### Solution: choosing the biaxial strain in the (001) plane that gives SiGe (zinc blende) its wanted density

Sought is the biaxial strain in the (001) plane that brings the density of SiGe (zinc blende) to 3.946 g/cm³, to within 0.005 g/cm³, as calculated with PBEsol in ABINIT. The setting must be one of -1, -0.5, 0, +0.5 and +1 %, as no other runs are possible.

To begin, +0.5 % is tried, giving 3.912 g/cm³. Known from physics: stretching a crystal usually lowers its density. With the current value too low, the search moves to -0.5 % and obtains 3.961 g/cm³. The straight line through the last two points meets the target near -0.19 %. Next, then, is 0 %, with 3.936 g/cm³. Conclusion: no setting meets the target. -0.5 % and 0 % are neighbours, and the target of 3.946 g/cm³ falls between their results without either coming within the tolerance. Closest is 0 % at 3.936 g/cm³, and linear interpolation puts the target near -0.20 %.